# Searching among films with (001) faces that contain aluminium for a prescribed surface energy

Calculations with EAM in LAMMPS 22 Jul 2025 are performed on one candidate at a time to find which of 10 films with (001) faces that contain aluminium has a surface energy of 0.93 J/m², within 0.03 J/m². For each candidate, the mean nearest-neighbour distance obtained in earlier calculations is given in the table below.

```
candidate,crystal structure,film,mean nearest-neighbour distance (Å)
MgAl(001),P2/m,7.6 Å,2.88
AlAg(001),I4_1/amd,8.4 Å,2.81
AlCu(001),C2/m,4.3 Å,2.41
Al4Ni(001),I4/m,9.7 Å,2.60
AlAg8(001),I4/mmm,4.1 Å,2.81
Al4Ni3(001),C2/m,9.0 Å,2.39
Al5Ni(001),P2/m,6.6 Å,2.62
Al(001),fcc,10.1 Å,2.83
Al2CoNi(001),Cmcm,4.1 Å,2.45
Al3Ag(001),C2/m,5.0 Å,2.63
```

The choice of candidates was guided by earlier results for films with (001) faces that contain aluminium, according to which those with a larger mean nearest-neighbour distance mostly show a lower surface energy.

For Al5Ni(001), the first crystal calculated, the surface energy comes out as 1.02 J/m².

The result lies above the target. Accordingly, Al3Ag(001), whose mean nearest-neighbour distance of 2.63 Å is larger, is calculated next and gives 1.07 J/m².

Contrary to expectation, the calculation of Al3Ag(001) moves the result away from the target. The mean nearest-neighbour distance is thus not all that counts, and the search is continued. To lower the result, a crystal with a larger mean nearest-neighbour distance is selected: AlAg(001) (2.81 Å). Its calculation yields 0.99 J/m².

The value is too high, and Al(001), having a larger mean nearest-neighbour distance of 2.83 Å, is therefore examined. It gives 0.94 J/m².

The candidate meeting the target is Al(001), with 0.94 J/m².